Share of As replaced by Sb required for a target lattice parameter a in AlInAsP (Pm)

This record addresses the following question: at which share of As replaced by Sb does the lattice parameter a of AlInAsP (Pm) reach 7.41 Å, within 0.02 Å? The answer is determined by calculations with SevenNet-l3i5 in SevenNet. Results exist for the settings 0, 25, 50, 75 and 100 % only. Intermediate settings were not computed.

The run at 25 %, the first of the series, gives 7.24 Å.

The value is lower than required. A second run, at 75 %, is needed to see which way it changes, and it gives 7.41 Å.

The search therefore ends, having required two runs in total.